Among 12 crystals of three elements, one with a formation energy of -0.79 eV/atom to within 0.10 eV/atom is sought. Candidates are calculated one after another, using revPBE+D3(BJ) in SIESTA 5.4.2. The mean atomic mass of each candidate is already known and is listed below.

| candidate | structure | mean atomic mass (u) |
|---|---|---|
| RbCuO | I4/mmm | 55.00 |
| In2SeS | P-3m1 | 85.17 |
| ZnSiN2 | Pna2_1 | 30.37 |
| Al3InO6 | R3 | 29.18 |
| ZnCu2O4 | I4_1/amd | 36.64 |
| RbClO3 | R3m | 33.78 |
| ZnAu2O4 | I4_1/amd | 74.76 |
| K2Na3F5 | R-3m | 24.22 |
| Mg4As2S | P-6m2 | 39.87 |
| Cd3Se2S | I-4m2 | 87.87 |
| In4Sb3P | P-43m | 106.94 |
| Ga3InSe4 | P3m1 | 79.98 |

The selection relies on a trend seen in earlier results for crystals of three elements: a higher mean atomic mass mostly accompanies a higher formation energy.

1. K2Na3F5 is calculated first. Its formation energy is -2.92 eV/atom.
2. As the result lies below the target, Cd3Se2S is chosen next for its higher mean atomic mass of 87.87 u. It yields -0.56 eV/atom.
3. The last two results, taken on a straight line, reach the target at a mean atomic mass of approximately 81.67 u. The candidate closest to this value is Ga3InSe4 (79.98 u), for which the result is -0.55 eV/atom.
4. Contrary to expectation from the mean atomic mass, the result for Ga3InSe4 is further from the target. The search proceeds with the remaining candidates. Since the value exceeds the target, the search moves to a lower mean atomic mass and takes ZnAu2O4 (74.76 u). Its result is -0.19 eV/atom.
5. For ZnAu2O4, the result departs from the target instead of approaching it. This indicates that the mean atomic mass does not account for everything. The search continues nonetheless. With the value too high, the next choice is RbCuO, whose mean atomic mass of 55.00 u is lower. The calculation gives -0.87 eV/atom.

The target of -0.79 eV/atom is met by RbCuO, which gives -0.87 eV/atom.